Finding a crystal with a target density among crystals that contain tungsten

The question is which of 13 crystals that contain tungsten has a density of 16.805 g/cm³, within 0.300 g/cm³. The density is calculated for one candidate at a time with r2SCAN in VASP. Here is the mean atomic mass of every candidate, which is already available.

```
candidate  structure  mean atomic mass (u)
FeW3           Fm-3m                   152
TaW3Mo2N6       P3m1                    84
W2SiGe          Cmmm                   117
ZrWC            P3m1                    96
Zr2WN3         P-3m1                    68
WP          P6_3/mmc                   107
TiWGe2          Pmm2                    94
TiW2CN2         Amm2                    76
CaW2O6         P-31m                    56
HfWO5             C2                    63
Ca3WO6         Fm-3m                    40
ZrTiW2N4       I-4m2                    70
Zr2Ta4WC7         Cm                    84
```

Earlier results for crystals that contain tungsten suggest that a higher mean atomic mass usually goes with a higher density, and we use that to guide the choice. The first candidate is Zr2WN3, with a density of 9.952 g/cm³. That falls short, so the next candidate is W2SiGe, with a higher mean atomic mass of 117 u. Its result is 13.017 g/cm³. That is too low, so the next candidate should have a higher mean atomic mass: FeW3, with 152 u. It gives 16.791 g/cm³. So this is the one, and the search ends after three runs.